In this part we want to find the biaxial strain in the (001) plane at which the minimum direct gap of ZnCdPb6Se8 (P2/m) reaches 0.658 eV, within 0.010 eV. To answer this we ran calculations with PBE in GPAW. The runs were limited to -1.5, 0, +1.5 and +3 %, so no other settings were available to us.

The run at 0 % comes out at 0.443 eV. This is too low, and one run cannot tell us which way to go, so we tried +1.5 % next. It gives 0.540 eV.

Drawing a straight line through the last two results puts the target near +3.3 %, so we ran the closest available setting, +3 %, and got 0.653 eV. That lies within the tolerance of the target, so no more runs are needed.